At which biaxial strain in the (001) plane does the density of Ti4CoNi3Si4 (Pm) reach 5.76 g/cm³, within 0.01 g/cm³? I answer this with MACE-MPA-0 calculations in MACE. Available settings: -2, -1, 0, +1 and +2 %. Calculations at other settings are not possible.

At -1 %, the result is 5.70 g/cm³.

Result so far: too low. It is known that stretching a crystal usually lowers its density, which points to -2 %. That run gives 5.76 g/cm³.

This meets the target within the tolerance, which ends the search after two runs.